We want to find the strain along [0001] under uniaxial stress at which CdGeAsP (R3m) has a Fermi velocity of 3.93 ×10⁵ m/s, allowing a tolerance of 0.01 ×10⁵ m/s. The calculations use PBEsol in GPAW 26.7.0. We were able to run the calculations at -3, -2, -1 and 0 %, and at no other settings.

Starting at 0 %, we obtain 3.99 ×10⁵ m/s. With the first run at the extreme setting and its value too high, there is no room to move outward. The search proceeds with -2 % and obtains 3.92 ×10⁵ m/s. This lies within the tolerance, which completes the search. If the runs are interpolated, 3.93 ×10⁵ m/s itself corresponds to roughly -1.71 %.